The search looks among 9 films with (11-20) faces for one with an electron affinity of 4.391 eV, to within 0.040 eV. Candidates are calculated one after the other with PBE in GPAW. The following values of band gap come from earlier calculations on the candidates.

```
candidate         crystal structure             film  band gap (eV)
GaAs(11-20)                wurtzite           10.2 Å            1.1
Ge5Sn(11-20)                   P3m1  4.2 Å, H-capped            1.6
CdSnTe2(11-20)                 R-3m            8.9 Å            0.4
Cs2HF(11-20)                   R-3m            4.4 Å            2.4
Al4Bi2SbP(11-20)               P3m1            6.5 Å            0.3
ZnCd2SeS2(11-20)               P3m1            8.3 Å            1.7
In3As2P(11-20)                 P3m1            6.5 Å            0.6
Hg3TeSeS(11-20)                P3m1            6.7 Å            0.8
Si3GeSn2(11-20)                P3m1  6.3 Å, H-capped            1.5
```

Among films with (11-20) faces, a larger band gap has mostly gone with a smaller electron affinity in earlier results, and the search uses this as a guide.

1. Starting with Cs2HF(11-20), the electron affinity comes out at 0.712 eV.
2. The value falls short of the target. Next is Al4Bi2SbP(11-20), which has a smaller band gap (0.3 eV), and it gives 4.400 eV.

Since the value is within the tolerance, this crystal is the answer, and no further crystals need to be checked.